Using PET-OMAD-S+D3(BJ) in UPET, we look for a crystal with a formation energy of -0.31 eV/atom, within 0.02 eV/atom, among 12 crystals of space group P3m1 that contain carbon. The candidates are calculated one by one.

Before starting, here is the mean atomic mass of every candidate:

```json
[
  {"candidate": "Si5GeC6", "mean atomic mass (u)": 24},
  {"candidate": "HfSi5C6", "mean atomic mass (u)": 33},
  {"candidate": "Si5SnC6", "mean atomic mass (u)": 28},
  {"candidate": "Si2PbC3", "mean atomic mass (u)": 50},
  {"candidate": "Si2GeC3", "mean atomic mass (u)": 27},
  {"candidate": "Si5PbC6", "mean atomic mass (u)": 35},
  {"candidate": "HfSiC2", "mean atomic mass (u)": 58},
  {"candidate": "HfTiSi4C6", "mean atomic mass (u)": 34},
  {"candidate": "SiC", "mean atomic mass (u)": 20},
  {"candidate": "SiSnC2", "mean atomic mass (u)": 43},
  {"candidate": "Hf2Si3C5", "mean atomic mass (u)": 50},
  {"candidate": "Si2SnC3", "mean atomic mass (u)": 35}
]
```

For crystals of space group P3m1 that contain carbon, a higher mean atomic mass mostly goes with a higher formation energy, according to earlier results. This helps us decide which candidate to try.

We start with Si5PbC6. Its formation energy is 0.13 eV/atom. Since we are above the target, we move to a lower mean atomic mass and try SiC, with a mean atomic mass of 20 u. This gives -0.31 eV/atom. This is within the tolerance, so this crystal is the one we were looking for.